## Adjusting the share of Zn replaced by Cu to set the lattice parameter c of Zn4Te2SeS (Amm2)

The question was at which share of Zn replaced by Cu the lattice parameter c of Zn4Te2SeS (Amm2) would reach 11.96 Å, within 0.01 Å. Calculations with PBE in CP2K were used to answer it. No settings other than 0, 6.25, 12.5 and 25 % could be used for the runs.

At 6.25 %, the first calculation yielded 11.80 Å.

The value was too low. Since one run alone did not indicate the direction, a second one followed at 25 %, giving 11.96 Å.

The result was therefore close enough to the target of 11.96 Å, and no further runs were made.